At which biaxial strain in the (001) plane does the maximum zone-centre phonon frequency without LO shift of SiGe2 (I-4m2) come to 403 cm⁻¹? We accept results within 1 cm⁻¹. The calculations use PBEsol in GPAW 26.7.0. Only the following settings are possible for the runs: -1, 0, +1 and +2 %.

The first run is at 0 %. It gives 401 cm⁻¹. This is below the target. We cannot yet tell which way to move. A second run at -1 % gives 407 cm⁻¹. Between -1 % and 0 % there is no other setting. The target of 403 cm⁻¹ lies between their results, but neither is within the tolerance. The closest is 0 %, with 401 cm⁻¹. A linear estimate gives about -0.3 %.